**Which biaxial strain in the (10-10) plane gives K2PdC2 (P-3m1) the wanted minimum direct gap**

Search over the biaxial strain in the (10-10) plane for K2PdC2 (P-3m1), target minimum direct gap 1.236 eV, tolerance 0.005 eV. Method PBE, program CP2K. Runs can be set up at -2.25, -1.5, -0.75 and 0 %. Intermediate settings are not possible.

Initial setting 0 %. Result: 1.321 eV.

The starting setting was the end of the available range, and its value was too high. The search can move in one direction only. Next: −0.75 %, giving 1.274 eV.

A straight line through the last two runs reaches the target at about −1.36 %. Nearest available setting −1.5 %: 1.234 eV.

The target was 1.236 eV, and this result is within tolerance. Done.